We have 13 films with (110) faces and want one whose ionisation energy is 3.641 eV, give or take 0.200 eV. We calculate the ionisation energy for one candidate after another with r2SCAN+rVV10 in the unnamed code. From earlier calculations we already have the mean nearest-neighbour distance of each candidate, and we put them in a table.

```
candidate     crystal structure    film  mean nearest-neighbour distance (Å)
MgZnTe2(110)              I-42d   6.7 Å                                2.625
BP(110)             zinc blende  20.9 Å                                1.946
HfO2(110)              P4_2/mnm   6.9 Å                                1.985
YPO4(110)              I4_1/amd  12.2 Å                                1.665
YTaO4(110)                 C2/c  14.2 Å                                1.955
LaNiBi(110)        half-Heusler   7.0 Å                                2.723
BeO(110)               P4_2/mnm  11.4 Å                                1.551
AlWO4(110)                 C2/m  14.5 Å                                1.867
TiNiGe(110)        half-Heusler  11.9 Å                                2.380
HfNiGe(110)        half-Heusler   8.2 Å                                2.437
YPtSb(110)         half-Heusler   4.6 Å                                2.678
HgZnTe2(110)              I-42d   8.9 Å                                2.645
Cu4SeO(110)               P-43m   9.9 Å                                1.973
```

We lean on a trend from earlier results. In films with (110) faces, the ones with a larger mean nearest-neighbour distance mostly show a lower ionisation energy, and that tells us where to look.

1. First up is BeO(110). It comes out at 5.245 eV.
2. Too high. We move to a larger mean nearest-neighbour distance and take HfO2(110), whose mean nearest-neighbour distance is 1.985 Å. It gives 7.822 eV.
3. With HfO2(110), we move further from the target instead of closer. So mean nearest-neighbour distance doesn't decide everything, and we go on. Since we're above the target, we try LaNiBi(110), with its larger mean nearest-neighbour distance of 2.723 Å. It gives 3.552 eV.

This crystal fits 3.641 eV, and the search ends here after three runs.